## Finding the share of As replaced by P at which ScAs (rock salt) reaches a target shear modulus

To answer at which share of As replaced by P the shear modulus of ScAs (rock salt) reaches 66.7 GPa within 0.5 GPa, runs with PBEsol in VASP are carried out. Only the settings 0, 25, 50, 75 and 100 % were available for the runs.

The first run, at 50 %, gives 61.3 GPa. Since the value is too low and one run alone cannot show the direction, a second run follows at 25 %, giving 59.0 GPa. The last step went the wrong way, so the next run is at 75 %, on the other side. It gives 63.8 GPa. The direction was right but the step too small, so the run continues further at 100 %, which yields 66.4 GPa. The tolerance is satisfied at this point, which concludes the search.